### The maximum atomic spin moment of MnCoNiPt (Imma) as a function of biaxial strain in the (001) plane

My aim in this section is to find the biaxial strain in the (001) plane at which MnCoNiPt (Imma) attains a maximum atomic spin moment of 2.81 μB, to within 0.01 μB. The calculations were done with WC, using FLEUR. I did not relax the structures with the method used for the properties but beforehand, with PBEsol. The available data are limited to the settings -3, -2, -1 and 0 %.

The first run, at 0 %, gives 2.91 μB. I began at one end of the range of settings, and the result there was too high. All remaining candidates lie on the opposite side, so the second run uses -1 %. It gives 2.86 μB. Drawing a straight line through the two most recent points, I expect the target at about -2.0 %. The nearest setting I can use is -2 %, giving 2.81 μB. This lies within the tolerance of the target, so I end the search here, after three runs.

Every run mentioned above is listed in the next table, in the sequence in which I carried them out.

| strain (%) | max. spin moment of an atom (μB) |
|---|---|
| 0 | 2.91 |
| -1 | 2.86 |
| -2 | 2.81 |